The aim was to identify which of 14 films with (010) faces had an electron affinity of 6.3 eV within 0.1 eV. Candidates were calculated one after the other with HSE06@PBE in GPAW 26.7.0. All calculations used structures previously relaxed with r2SCAN.

Values of the band gap from earlier calculations were available for all candidates and are given below.

```
candidate           crystal structure    film  band gap (eV)
Zn2SnO4(010)                     Pbam   4.9 Å           3.42
MgCd2S3(010)                     Imm2  12.2 Å           2.94
Au2O3(010)                       Fdd2   6.4 Å           1.03
BaSe2(010)                       C2/c   9.6 Å           1.80
MgCd2C3N6(010)                   C2/m   5.2 Å           3.42
Li3AlGa2Se3S3(010)                 Cm   5.5 Å           2.60
CaH2(010)                        Pnma   3.6 Å           4.85
GeSnO4(010)                      Cmmm   6.6 Å           2.97
PbSnS2(010)                      Amm2   8.2 Å           1.72
AlGa2As2P(010)                   Imm2   5.9 Å           0.94
Ta2O5(010)                       Cmmm  19.5 Å           2.83
Cd3Te2Se(010)                    Imm2  20.2 Å           1.53
Cd2HgTe2S(010)                   Imm2   8.9 Å           1.44
ZnCdSe2(010)                   Pmc2_1  21.6 Å           1.94
```

Previous results on films with (010) faces showed the band gap and the electron affinity mostly moving in opposite directions, those with a larger band gap having a smaller electron affinity. This guided the search.

First, 2.4 eV was obtained for MgCd2C3N6(010).

This result was too low, so a crystal with a smaller band gap was taken next: Au2O3(010), with 1.03 eV, gave 6.3 eV.

The result met the target of 6.3 eV within the tolerance, and this crystal was taken as the one sought.